## Matching a target density within a set of crystals of space group P-1

To find a crystal with a density of 4.02 g/cm³ (tolerance 0.10 g/cm³) among 15 crystals of space group P-1, we calculated candidates individually with PBE in VASP.

Each candidate's mean atomic mass, known in advance, appears in the table below.

<table>
<tr><th>candidate</th><th>mean atomic mass (u)</th></tr>
<tr><td>TaNbRe2Si8</td><td>72.58</td></tr>
<tr><td>CoCuP4</td><td>41.06</td></tr>
<tr><td>Mn4Al11</td><td>34.44</td></tr>
<tr><td>ScAlBr4Cl2</td><td>57.81</td></tr>
<tr><td>CoCuAs4</td><td>70.36</td></tr>
<tr><td>Al2SnO5</td><td>31.58</td></tr>
<tr><td>CaAl2Ga2O7</td><td>28.79</td></tr>
<tr><td>Na4TeO5</td><td>29.96</td></tr>
<tr><td>TaAlO4</td><td>45.32</td></tr>
<tr><td>In2PO5</td><td>42.58</td></tr>
<tr><td>Zr2HfTiO8</td><td>44.73</td></tr>
<tr><td>CaCd3C4O12</td><td>30.87</td></tr>
<tr><td>SrAs2H4O8</td><td>24.63</td></tr>
<tr><td>ZrTi2GeO8</td><td>32.30</td></tr>
<tr><td>Ba2Sr2ZrHf3O12</td><td>63.43</td></tr>
</table>

In earlier results for crystals of space group P-1, those with a higher mean atomic mass were mostly found to have a higher density, and the candidates were selected accordingly. Starting with SrAs2H4O8, we obtain a density of 3.30 g/cm³. Next, Al2SnO5 was chosen for its higher mean atomic mass of 31.58 u, since the previous value was too low. It yields 4.78 g/cm³. Assuming a linear relation between the last two points, the target corresponds to a mean atomic mass of roughly 28.01 u. Among the candidates left, CaAl2Ga2O7 is closest at 28.79 u, and it yields 3.56 g/cm³. Being too low, the value calls for a higher mean atomic mass. For CaCd3C4O12, with 30.87 u, the result is 4.08 g/cm³. This crystal is therefore the one sought, and the search ended after four runs.